## Determination of the strain along [010] under uniaxial stress at which Al2NiPt (Pmn2_1) attains a prescribed density

The aim is to find the strain along [010] under uniaxial stress that brings the density of Al2NiPt (Pmn2_1) to 9.514 g/cm³, within 0.010 g/cm³. This is done by a sequence of calculations with PET-MAD-S 1.6 in UPET 0.3.1. The settings open to calculation are restricted to -4.5, -3, -1.5 and 0 %.

A value of 9.285 g/cm³ results from the first run, at 0 %. The value obtained so far is too low. Since stretching a crystal usually lowers its density, the next run is made at -1.5 %, which gives 9.354 g/cm³. If the last two runs are joined by a straight line, the target is reached at about -5.0 %. The nearest setting that can be used is -4.5 %, where the value is 9.508 g/cm³. The deviation from the target of 9.514 g/cm³ is within the tolerance, so the search stops here, after three runs in all.